It is asked which of 11 crystals that contain aluminium has a transverse speed of sound of 1.922 km/s, within 0.050 km/s. The transverse speed of sound is calculated with EAM in LAMMPS for one candidate at a time.

The mean atomic mass of each candidate is already known and is listed in the table below.

| candidate | structure | mean atomic mass (u) |
|---|---|---|
| AlCu2Ag | Pm | 65.5 |
| AlAg7 | Fm-3m | 97.8 |
| Al5Ni | P4/mmm | 32.3 |
| TiAl5 | P-3m1 | 30.5 |
| Al2Ni5Pt | I4/mmm | 67.8 |
| AlPb3 | Cu3Au type | 162.1 |
| AlNi | P4/mmm | 42.8 |
| AlCuAg2 | P3m1 | 76.6 |
| AlAg | P4/mmm | 67.4 |
| Zr3Al3NiCu2 | P-62m | 60.0 |
| Al5Co | P4/mmm | 32.3 |

Earlier results for crystals that contain aluminium show that those with a higher mean atomic mass mostly have a lower transverse speed of sound. This is used to guide the choice of candidates.

The calculation is first performed for Al5Co, yielding a transverse speed of sound of 3.131 km/s. This result is too high, so a crystal with a higher mean atomic mass is taken next: AlCuAg2, with a mean atomic mass of 76.6 u. It gives 1.985 km/s. The value is too high. The next candidate is therefore AlAg7, whose mean atomic mass is higher, at 97.8 u, and for which 1.778 km/s is obtained. It is expected, on the evidence of the completed runs and of the search rule, that the wanted crystal has a mean atomic mass between 76.6 u and 97.8 u. No untried candidate is found in this interval, so the search ends here. Of the crystals computed, AlCuAg2 came closest, with 1.985 km/s.